r2SCAN calculations in the unnamed plane-wave code are used to find the thickness of a film with (001) faces at which the work function of NiSi (Pnma) equals 4.305 eV to within 0.010 eV. Runs are available at 5.6, 8.4, 11.2 and 14 Å and at no other settings.

We begin at 8.4 Å and obtain 4.471 eV.

This is too high. With a single run we cannot tell which direction to move, so a second run is made at 5.6 Å. It gives 4.304 eV. That meets the target: at 5.6 Å the result is 4.304 eV, found after two runs.